**Matching a wanted density within crystals that contain sulfur**

The goal is a density of 4.72 g/cm³, within 0.04 g/cm³, found among 12 crystals that contain sulfur. The density of each candidate is calculated in turn with B3PW91 in VASP 6.6.1.

For guidance, here is the known mean atomic mass of each candidate.

| candidate | mean atomic mass (u) |
|---|---|
| Cu2ZnSnS4 (I-42m) | 55 |
| LaSO (Cmce) | 62 |
| ScCdSbS (R3m) | 78 |
| Mg2PbS3 (P-3m1) | 59 |
| ZnCd3Te3S (Amm2) | 102 |
| ZnCuAgSnS4 (I-4) | 60 |
| ZnCd3Se3S (Amm2) | 84 |
| InCdSbS (R3m) | 95 |
| Cd2PbS3 (P-3m1) | 88 |
| ZnAg2SnS4 (I-42m) | 66 |
| ZnCd3TeSe2S (Amm2) | 90 |
| ZnCd3Te2SeS (Pm) | 96 |

Among crystals that contain sulfur, a higher mean atomic mass has mostly gone with a higher density in earlier results. That guides the choice here.

1. Candidate one is LaSO, which gives 5.31 g/cm³.
2. That is above the target. A crystal with a lower mean atomic mass should help, so Cu2ZnSnS4 (55 u) is next, giving 4.50 g/cm³.
3. Drawing a straight line through the last two results, the target should lie near a mean atomic mass of 57 u. The closest remaining candidate is Mg2PbS3 (59 u), which gave 4.74 g/cm³.

That matches 4.72 g/cm³ within the tolerance, so this is our crystal.